We want the lattice parameter c of ZnS (P6_3mc) to be 18.4796 Å, within 0.0200 Å. The question is which pressure gives this. Calculations with PBEsol in the unnamed code answer it. The allowed settings are 0, 1.5, 3 and 4.5 GPa. We cannot run a calculation at any other setting.

Start with 0 GPa. The calculation returns 18.5772 Å. The value so far is too high. We know that pressure usually shortens the lattice parameters. So the next setting is 3 GPa, on the side this points to. It gives 18.3667 Å. By a linear estimate, the target is reached at about 1.4 GPa. We take 1.5 GPa, the nearest setting. The run gives 18.4680 Å. That is within the tolerance, and no further run is needed.